Which of 13 films that contain cadmium has an ionisation energy of 6.1 eV, to within 0.1 eV? We calculate the ionisation energy for one candidate at a time, using PBEsol in VASP 6.6.1. Before we begin, it helps to look at the band gap of each candidate, known from earlier calculations.

```
candidate          crystal structure    film  band gap (eV)
KCdSb(100)                    P4/nmm   7.2 Å          0.262
ZnBeCdSe3(11-20)                P3m1   4.0 Å          2.516
Cd2SnPb2S5(11-20)                R3m   8.0 Å          1.328
CdTe(110)                zinc blende  13.9 Å          1.202
HgCdTe2(11-20)                  P3m1   6.9 Å          1.427
ZnCd4Te5(11-20)                  R3m   9.1 Å          1.485
Zn2CdHgS4(11-20)                P3m1   3.9 Å          2.420
CdSb(010)                       Pbca   4.1 Å          0.920
Cd4HgTe5(100)                   Imm2   9.2 Å          1.221
Cs2MgCdBr6(10-10)              P-3m1   6.6 Å          3.517
Cd3TeSeS(100)                   Imm2   4.4 Å          1.632
CdSnSb2(11-20)                  P3m1   9.2 Å          0.289
CdPb4Te4S(11-20)                 R3m   6.6 Å          0.234
```

In earlier results for films that contain cadmium, the band gap and the ionisation energy mostly rise together, with a larger band gap going with a higher ionisation energy. This tells us which candidate to pick.

The first candidate is CdSnSb2(11-20). Its ionisation energy comes out as 4.6 eV. Since the value is too low, we look for a larger band gap. ZnBeCdSe3(11-20) has 2.516 eV, and its result is 6.0 eV. This is close enough, so this crystal is our answer after two runs.